This section looks among 10 crystals of three elements for one whose density lies within 0.30 g/cm³ of 5.06 g/cm³. Each candidate was calculated in turn with PBE in Quantum ESPRESSO. The mean atomic mass of each candidate is already known and is listed below.

```
candidate,structure,mean atomic mass (u)
AlGa5N6,P31m,38.3
LiPtF6,R-3,39.5
ReW2Mo,Ama2,162.5
Ge2N2O,Imm2,37.9
Rb2TiF6,P-3m1,37.0
HfAlN,P31m,73.2
BaMgSe2,R-3m,79.9
Cs2HF,R-3m,71.5
CoCu6Pt,P-6m2,79.4
ZnCdSe2,Cm,83.9
```

For crystals of three elements, earlier results indicate that the density is mostly higher where the mean atomic mass is higher. I chose the candidates accordingly.

I began with HfAlN, which gave 9.00 g/cm³. To bring the value down, I chose Ge2N2O, whose mean atomic mass is lower at 37.9 u. Its result was 4.40 g/cm³. I estimated the required mean atomic mass at about 43.0 u with a straight line through the last two points. LiPtF6, at 39.5 u, was the closest match left and gave 4.87 g/cm³. That places the crystal within the tolerance, and the search among the candidates ended there.